This search varies the biaxial strain in the (100) plane for NiPd2PtSi2 (P-4m2). The target is a density of 9.73 g/cm³, give or take 0.01 g/cm³. The calculations use PET-OMat-S in UPET. The settings available for runs are -1.5, -0.75, 0, +0.75 and +1.5 %, and no others.

The first run, at 0 %, gives 9.67 g/cm³. The current value is too low. The next setting follows from physics, because stretching a crystal usually lowers its density. We choose −0.75 %. It yields 9.73 g/cm³. The tolerance is met, so the search ends. It took two runs in total.